Which of 11 films that contain silicon has an ionisation energy of 6.635 eV, within 0.100 eV? The ionisation energy is calculated for one candidate at a time with r2SCAN in GPAW. The band gap of each candidate is known from earlier calculations and is listed in the table below.

```
candidate,crystal structure,film,band gap (eV)
Si2GeSnC2(010),Cm,6.9 Å,0.37
TiSiC2(11-20),P3m1,9.7 Å,1.15
SiO2(010),Cc,13.1 Å,2.42
Si3Sn(010),Fmm2,"9.6 Å, H-capped",0.96
Y2Si2O7(010),P2_1/c,16.2 Å,4.82
Al2Si2O7(001),C2/c,8.8 Å,5.50
ZnSiAsP(010),Cc,7.7 Å,0.93
K2SiF6(110),Fm-3m,8.6 Å,7.86
Si3Ge4C(11-20),P3m1,3.7 Å,0.87
MgSiO3(11-20),R3c,7.3 Å,4.43
Ba2Si(111),antifluorite,18.5 Å,0.35
```

Earlier results for films that contain silicon show that those with a larger band gap mostly have a higher ionisation energy. This guides the choice of the next candidate.

Starting with ZnSiAsP(010), the calculated ionisation energy is 5.530 eV.

Since the value is too low, the next crystal should have a larger band gap. The choice is SiO2(010), at 2.42 eV, and it yields 6.627 eV.

With this the search is complete. This crystal meets the target of 6.635 eV within the tolerance.